The aim of this part of the work was to locate the biaxial strain in the (001) plane for which the volume per atom of SrNbO3 (cubic perovskite) equals 13.071 Å³ within a tolerance of 0.020 Å³. The calculations were carried out with PBE in GPAW. Since runs are possible only at -2.25, -1.5, -0.75 and 0 %, the answer is restricted to these values.

At 0 %, the initial run gives 13.342 Å³.

It is known that stretching a crystal usually gives it more volume. As the current result was too high, this pointed to −0.75 % as the next setting, and the run there gave 13.206 Å³.

The straight line defined by the last two results crosses the target at approximately −1.49 %, so the next run was made at −1.5 %, the nearest available setting. It yields 13.071 Å³.

This is close enough to the target of 13.071 Å³ to fall within the tolerance, which ended the search.

All calculations referred to in the preceding paragraphs are gathered in the table below, listed chronologically.

| strain (%) | volume per atom (Å³) |
|---|---|
| 0 | 13.342 |
| −0.75 | 13.206 |
| −1.5 | 13.071 |